For ZnCd4Se2S3 (Imm2), the mean nearest-neighbour distance is to be brought to 2.4584 Å, within 0.0020 Å, by varying the share of Cd replaced by Mg. Calculations with r2SCAN in VASP supply the values. Only the settings 0, 37.5, 50, 87.5 and 100 % can be computed.

A first calculation at 50 % yields 2.4537 Å. The result lies below the target. To learn which way to move, a second run is made at 37.5 %. It gives 2.4584 Å. This is within the tolerance, and the search ends.